**A target band gap for C (diamond): search over the biaxial strain in the (001) plane**

The task is set for C (diamond). At which biaxial strain in the (001) plane does its band gap come to 4.03 eV, within 0.01 eV? Calculations with PBE+D4 in the unnamed plane-wave code are used to answer this. Calculations can be carried out at -1.5, -1, -0.5 and 0 %, and at no other settings.

At 0 %, a first value of 4.16 eV is obtained.

Too high a value was returned by the first run. That run had been made at an extreme setting. For this reason the remaining candidates all lie on one side, and -0.5 % is taken next. The result is 4.09 eV.

By a linear estimate, about -0.93 % is needed. This is rounded to -1 %. There, 4.03 eV is obtained.

This is within the tolerance, and the search ends.